**A search by band gap among crystals of space group Imm2**

The task: among 8 crystals of space group Imm2, find a crystal with a band gap of 2.3 eV, within 0.1 eV. ABINIT 10.8.3 with LDA calculates one candidate after another.

Earlier calculations give the formation energy of each candidate, as the following table lists.

| candidate | formation energy (eV/atom) |
|---|---|
| Al4GaAs5 | -0.44 |
| SrCaTi2O6 | -3.56 |
| YSc2Al2N5 | -1.80 |
| SrCaSn2O6 | -2.57 |
| YSc2In2N5 | -1.32 |
| YSc2Ga2N5 | -1.38 |
| SrCaHf2O6 | -3.80 |
| SrCaZr2O6 | -3.66 |

Among crystals of space group Imm2, a higher formation energy mostly goes with a smaller band gap, as earlier results show. The search uses this to choose its candidates.

Starting with YSc2In2N5, we find a band gap of 0.9 eV. The result lies below the target. We therefore turn to SrCaSn2O6, whose formation energy of -2.57 eV/atom is lower, and obtain 2.4 eV. This crystal is therefore the one the search looks for.